This entry records a search among 11 crystals of space group P3m1 for a minimum direct gap of 1.797 eV, within 0.090 eV. I run LDA in Quantum ESPRESSO 7.5 for one candidate at a time. Before these calculations I relaxed the structures with PBEsol.

The mean atomic mass is already known for every candidate and is listed below.

| candidate | mean atomic mass (u) |
|---|---|
| Ga3As2P | 65.0 |
| Al2GaP3 | 36.1 |
| Al2BP3 | 26.3 |
| ScAl3N4 | 22.7 |
| Al2GaAs3 | 58.1 |
| YSc2Ga3N6 | 39.3 |
| YAl5N6 | 25.7 |
| Al2GaN3 | 27.6 |
| ScGaInN3 | 45.3 |
| Sc2AlGa3N6 | 34.2 |
| Al2GaSb3 | 81.5 |

For crystals of space group P3m1, earlier results suggest that the minimum direct gap is mostly smaller when the mean atomic mass is higher. I pick the next candidate with this in mind. I start with Al2GaN3, which gives 3.061 eV. Too high, so I move to a higher mean atomic mass and pick Al2GaAs3 (58.1 u). The result is 0.924 eV. Going by a straight line through the last two results, the target lies near a mean atomic mass of 45.6 u. The closest remaining candidate is ScGaInN3, at 45.3 u, which gives 1.768 eV. This crystal meets the target within the tolerance, and I stopped after three runs.